## Searching crystals of space group Fm-3m for a chosen volume per atom

We looked among 12 crystals of space group Fm-3m for one whose volume per atom came to 17.224 Å³, within 0.200 Å³, calculating one candidate after another with PBEsol in GPAW.

Before the search, the mean atomic mass was on hand for all candidates:

| candidate | mean atomic mass (u) |
|---|---|
| TiSnH6 | 22 |
| Mg2HfTiO6 | 37 |
| K3FeF6 | 29 |
| Ba2TaBiO6 | 76 |
| Ba2IrBiO6 | 77 |
| Rb2GaAuF6 | 55 |
| Ca2ReWO6 | 55 |
| Ta3W | 182 |
| K2TaSbO6 | 48 |
| Na2MnF6 | 24 |
| Os3Si | 150 |
| Hg7Mo | 188 |

This rule held for crystals of space group Fm-3m in earlier results: those with a higher mean atomic mass mostly had a larger volume per atom. It shaped the order of the search.

First came Ba2TaBiO6, and its volume per atom turned out to be 15.810 Å³. With the result too low, the next pick was Ba2IrBiO6, whose mean atomic mass was higher at 77 u. It gave 15.156 Å³. With Ba2IrBiO6, the result drifted away from the target, showing that the mean atomic mass was not the whole story. The search carried on. With the result too low, the next pick was Os3Si, whose mean atomic mass was higher at 150 u. It gave 13.704 Å³. The value for Os3Si ended up further from the target, so the mean atomic mass evidently did not settle everything. The search proceeded. Since the value was below the target, Hg7Mo was tried next, with a higher mean atomic mass of 188 u. The result was 20.421 Å³. A straight line through the last two results put the target at a mean atomic mass of about 170 u. Of the remaining candidates, Ta3W came nearest, with 182 u, and it gave 17.086 Å³. The match was close enough to 17.224 Å³, and the search among the crystals ended with this one.